At what pressure does the mean nearest-neighbour distance of MgCdHF3 (Cmcm) come to 1.858 Å? A result within 0.003 Å is accepted, and each run is made with PBEsol in SIESTA. The settings at which a calculation may be performed are restricted to 0, 3, 6, 9 and 12 GPa.

The search is begun at 0 GPa, where 1.907 Å is found.
The next setting is fixed by the observation that pressure usually brings the atoms closer together. As the present value is too high, the run is made at 6 GPa. It gives 1.872 Å.
A straight-line estimate from the last two runs gives approximately 8.4 GPa. The nearest possible setting, 9 GPa, is taken, and a value of 1.857 Å results.
The target of 1.858 Å is thus met at 9 GPa, where 1.857 Å is obtained. In all, three runs were needed.

The table below lists the runs described above, in the order in which they were performed.

| pressure (GPa) | mean nearest-neighbour distance (Å) |
|---|---|
| 0 | 1.907 |
| 6 | 1.872 |
| 9 | 1.857 |